**Adjustment of the minimum direct gap of AlN (P6_3/mmc) by variation of biaxial strain in the (10-10) plane**

For AlN (P6_3/mmc), the biaxial strain in the (10-10) plane was sought at which the minimum direct gap equals 3.353 eV to within 0.020 eV, using Elk with PBE. No settings other than -1.5, -0.75, 0, +0.75 and +1.5 % are accessible in the calculations.

The first run, at 0 %, gave 3.268 eV.

As the result lies below the target and the trend is not yet known, a second point was calculated at +1.5 %, with the result 3.099 eV.

A straight line through the last two runs reaches the target at about -0.75 %. The nearest available setting, -0.75 %, gave 3.348 eV.

This lies within the tolerance, and the search was completed.